Which of 11 crystals of space group P4/mmm has an elastic constant C44 of 100.5 GPa, within 3.0 GPa? The elastic constant C44 is calculated with rigid-ion Morse in LAMMPS, one candidate at a time.

The mean nearest-neighbour distance of every candidate is known from previous calculations. Here they are.

| candidate | mean nearest-neighbour distance (Å) |
|---|---|
| SrZnO2 | 2.4060 |
| BaCaGe2O6 | 2.0527 |
| BaCaSn2O6 | 2.1914 |
| SrMgO2 | 2.4091 |
| Ba2SrZr3O9 | 2.2613 |
| SrZrAl2O6 | 1.9900 |
| Ba2ZrTiO6 | 2.1785 |
| Ba2CaTi3O9 | 2.1221 |
| SrZnSn2O6 | 2.1798 |
| BaZrAl2O6 | 2.0027 |
| BaSrTi2O6 | 2.1435 |

The choice of candidates draws on a trend seen in crystals of space group P4/mmm. There, a larger mean nearest-neighbour distance mostly goes with a lower elastic constant C44. The search opens with SrZnSn2O6. Its elastic constant C44 is 73.2 GPa. The result is too low. The next pick is BaCaGe2O6, with a smaller mean nearest-neighbour distance of 2.0527 Å. It returns 149.4 GPa. Drawing a straight line through the last two results suggests a mean nearest-neighbour distance of about 2.1343 Å. Next is BaSrTi2O6, which comes nearest with 2.1435 Å. It returns 126.5 GPa. That is too high, so the next candidate should have a larger mean nearest-neighbour distance. The choice is Ba2ZrTiO6, whose mean nearest-neighbour distance is 2.1785 Å. It gives 101.2 GPa. That makes this crystal the answer. It took four runs to find it.